Which of 11 crystals of space group P-4m2 that contain oxygen has an elastic constant C33 of 89.8 GPa, within 9.0 GPa? We calculate the elastic constant C33 with PET-OMat-S in UPET 0.3.1, one candidate at a time.

Here is the volume per atom for each candidate, taken from earlier calculations.

```
candidate     volume per atom (Å³)
HfNbO4                        11.1
CaCdO2                        17.5
Zr2HfWO8                      11.2
Zn3CdO4                       13.4
Hf3WO8                        11.0
Zr2HfNbO8                     11.3
ZrNbO4                        11.3
CdCo3O4                       13.3
Hf4TiWSi2O16                  11.9
CdCuO2                        12.4
La2O3                         18.9
```

We use a trend from earlier results. In crystals of space group P-4m2 that contain oxygen, the elastic constant C33 is mostly lower when the volume per atom is larger.

1. The search begins with CdCo3O4, which gives 120.8 GPa.
2. Since the result is too high, we choose a crystal with a larger volume per atom. This is Zn3CdO4, at 13.4 Å³. Its result is 143.2 GPa.
3. Zn3CdO4 breaks the rule of thumb. Its result moved away from the target. Clearly volume per atom is not the only factor. We go on. Since the result is too high, we choose a crystal with a larger volume per atom. This is CaCdO2, at 17.5 Å³. Its result is 83.6 GPa.

So the search ends with this crystal, close enough to 89.8 GPa.